We want to know at what biaxial strain in the (001) plane the band gap of LuNbSi2O8 (I-4m2) comes to 5.105 eV, give or take 0.020 eV. To find out, we run HSE06@PBE in GPAW 26.7.0. Before running these calculations, we relaxed all structures with PBEsol. Calculations are limited to this set: -3, 0, +1.5 and +3 %.

We start at 0 % and get 4.974 eV. That is too low. One run does not tell us which way to go, so we make a second run at -3 %, which gives 5.104 eV. That is close enough to 5.105 eV, and the search ends after two runs.